This search looks for the biaxial strain in the (0001) plane that gives YSc2N3 (P-3m1) a band gap of 0.377 eV, with a tolerance of 0.003 eV. All runs use SCAN in VASP 6.6.1. All calculations use crystal structures relaxed previously with PBE. Runs are available only at -2.4, -1.6, -0.8 and 0 %.

A first calculation at 0 % yields 0.382 eV.

With the extreme setting, the first result was too high. The search therefore continued on the one remaining side with -0.8 %, which gave 0.375 eV. The target of 0.377 eV is met within the tolerance, and the search is complete.